**Matching a target defect formation energy among selenium vacancies**

Candidates from a set of 10 selenium vacancies are calculated one at a time with PET-OMat-S+D3(BJ) in UPET, until one shows a defect formation energy of 2.94 eV within 0.09 eV.

For each candidate, the maximum shift of a host atom is known from earlier calculations and appears in the table below.

| candidate | crystal structure | defect | max. shift of a host atom (Å) |
|---|---|---|---|
| BiSbTe2Se | P1 | Se vacancy (next to 2 Bi and 1 Sb), cell of 29 atoms | 0.236 |
| Ga2CdSe4 | I-4 | Se vacancy, +3% biaxial strain in the (001) plane, cell of 34 atoms | 0.650 |
| CuBiSeO | P4/nmm | Se vacancy, cell of 31 atoms | 0.349 |
| Ga3InSe2S2 | P3m1 | Se vacancy (site 1 of 2), cell of 31 atoms | 0.270 |
| ZnHg2SeS2 | P3m1 | Se vacancy, cell of 23 atoms | 0.650 |
| Ga2In2TeSe3 | P3m1 | Se vacancy (site 2 of 3), −3% biaxial strain in the (0001) plane, cell of 31 atoms | 0.308 |
| Se5S | C2 | Se vacancy (site 3 of 3), cell of 35 atoms | 0.477 |
| ZrHf3Se8 | P2/m | Se vacancy (site 4 of 4), cell of 23 atoms | 0.053 |
| WMoSe3S | P3m1 | Se vacancy (site 2 of 3), cell of 23 atoms | 0.063 |
| InSe | P-6m2 | Se vacancy (site 2 of 2), cell of 31 atoms | 0.307 |

We rely on earlier results for selenium vacancies, in which a larger maximum shift of a host atom mostly accompanies a lower defect formation energy, to select among the candidates.

For the Se vacancy in BiSbTe2Se, the first candidate, we obtain a defect formation energy of 1.68 eV. This is too low, so we turn to a crystal with a smaller maximum shift of a host atom: the Se vacancy in ZrHf3Se8, with 0.053 Å, gives 3.69 eV. The last two results place the target at a maximum shift of a host atom of about 0.121 Å on a straight line. Nearest among the remaining crystals is the Se vacancy in WMoSe3S (0.063 Å), which gave 3.29 eV. Search terminated without result. From the results so far and the search rule, the sought crystal should have a maximum shift of a host atom between 0.063 Å and 0.236 Å. None of the untried candidates falls in this interval. Closest value obtained: 3.29 eV, for the Se vacancy in WMoSe3S.